At which strain along [110] under uniaxial stress does the density of Ga4AsP3 (P-43m) come to 4.392 g/cm³, within 0.006 g/cm³? This was determined from PET-MAD-S 1.6 calculations in UPET 0.3.1. Within this study, runs can be made at -2.4, -1.2, 0, +1.2 and +2.4 % and at no other setting.

A first calculation at 0 % results in 4.448 g/cm³. At this stage the result was too high. It is known that stretching a crystal usually lowers its density, so +2.4 % was chosen next, giving 4.391 g/cm³. The result agrees with the target of 4.392 g/cm³ within the tolerance, so the search stopped here. Exactly 4.392 g/cm³ would follow at approximately +2.36 %, as interpolated between the runs.